Which of the 10 crystals that contain tellurium has an effective hole mass of 0.461 mₑ, to within 0.004 mₑ? Calculations with r2SCAN in the unnamed plane-wave code answer this, taking one candidate at a time.

The band gap of each candidate is known from earlier calculations and is listed below.

| candidate | structure | band gap (eV) |
|---|---|---|
| MgGa2Te3Se | P1 | 2.001 |
| Sr5TeSe4 | I4/m | 2.530 |
| MgZn2Te2Se | Cm | 1.470 |
| ZnCdTe2 | P3m1 | 1.244 |
| MgGa2Te2Se2 | C2 | 1.991 |
| AlAgHg2Te4 | I-42m | 0.508 |
| MgZn2Te3 | P6_3mc | 1.903 |
| Y2BeAs2Te | P-6m2 | 1.221 |
| Zn5CdTe5S | P3m1 | 0.667 |
| MgGa2Te4 | I-4 | 1.847 |

Earlier results for crystals that contain tellurium show that those with a larger band gap mostly have a larger effective hole mass. This guides the choice of the next candidate.

The first candidate is AlAgHg2Te4, with an effective hole mass of 0.240 mₑ. Since the value lies below the target, Sr5TeSe4 is chosen for its larger band gap of 2.530 eV. It yields 0.458 mₑ. The tolerance is met, and this crystal is the one looked for. The search took two runs.